Finding the right biaxial strain in the (001) plane for a target density of Al4Cu15 (P4/mmm)

Using PBE in the unnamed plane-wave code, we search for the biaxial strain in the (001) plane that gives Al4Cu15 (P4/mmm) a density of 7.308 g/cm³, within a tolerance of 0.008 g/cm³. In this set of calculations, runs are possible at -3, -2, -1 and 0 % and nowhere in between.

Starting at 0 %, we obtain 7.250 g/cm³. So far the result is too low. We know that stretching a crystal usually lowers its density. That points us to -2 %, and this run gives 7.359 g/cm³. Going by a straight line through the two latest runs, the target sits at about -1.1 %. We run at -1 % and obtain 7.303 g/cm³. That meets the target, so we stop after three runs.